Finding the biaxial strain in the (0001) plane that gives WMo3Se5S3 (P3m1) the wanted volume per atom

Goal: find the biaxial strain in the (0001) plane at which the volume per atom of WMo3Se5S3 (P3m1) is 17.7 Å³, give or take 0.1 Å³. The calculations are done with PBE+D3(BJ) in VASP. The available settings are -3.6, -2.4, -1.2 and 0 %, and no others can be run.

We start at −2.4 % and get 18.1 Å³.

The value so far is too high. Since stretching a crystal usually gives it more volume, the next setting to try is −3.6 %, and it gives 17.7 Å³. With that, the result is inside the tolerance and no further runs are needed.